The task is to find, among 15 crystals of two elements, a crystal whose minimum direct gap is 1.54 eV, allowing a deviation of 0.07 eV. We calculate the candidates one after another with rSCAN in VASP 6.6.1. These calculations start from crystal structures that had been relaxed with PBE+D3(BJ). To guide the search we use the mean atomic mass, which is known for each candidate and shown in the following table.

\begin{tabular}{lrr}
\hline
candidate & structure & mean atomic mass (u) \\
\hline
Sb2Se3 & Pnma & 96.1 \\
MoSe2 & P6\_3/mmc & 84.6 \\
BiBr3 & P-31m & 112.2 \\
HfS2 & CdI2 type & 80.9 \\
GaSe & P6\_3/mmc & 74.3 \\
GaTe & P6\_3/mmc & 98.7 \\
InS & C2/m & 73.4 \\
InSe & C2/m & 96.9 \\
MoS2 & R3m & 53.4 \\
SnO & Pmn2\_1 & 67.4 \\
HfSe2 & CdI2 type & 112.1 \\
InTe & C2/m & 121.2 \\
GaS & P6\_3/mmc & 50.9 \\
SnS2 & P6\_3mc & 60.9 \\
Bi2Te3 & R-3m & 160.2 \\
\hline
\end{tabular}

For crystals of two elements, earlier results suggest a simple rule: where the mean atomic mass is higher, the minimum direct gap is mostly smaller. We let this rule guide the search.

1. A first calculation is made for SnS2. The result is 1.73 eV.
2. We are above the target, so we look for a higher mean atomic mass. The choice falls on SnO, with 67.4 u, which gives 2.19 eV.
3. This is a step in the wrong direction, although the rule of thumb suggested otherwise. The mean atomic mass is clearly not all that counts, as the case of SnO shows. Since the value is too high, the next candidate should have a higher mean atomic mass. We take Sb2Se3 (96.1 u) and find 1.01 eV.
4. The last two results define a straight line, which reaches the target at a mean atomic mass of approximately 83.2 u. The remaining candidate nearest to this is MoSe2, with 84.6 u, and it gives 1.55 eV.

With this result we have found the crystal we were looking for, and no further candidates need to be examined.